For VN (P4/nmm), I searched for the pressure that brings the lattice parameter a to 2.8454 Å ± 0.0009 Å. All runs used vdW-DF-cx in SIESTA. Only the settings 0, 2, 4 and 8 GPa are open to me for calculations.

I began with a run at 0 GPa, which gave 2.8636 Å. At this point the result is too high. I know that pressure usually shortens the lattice parameters, so the next setting to try is 4 GPa. It gave 2.8550 Å. A straight line through the last two runs reaches the target at about 8.5 GPa. The nearest available setting is 8 GPa, which gave 2.8450 Å. The result lies within the tolerance of the target, so no further runs are needed.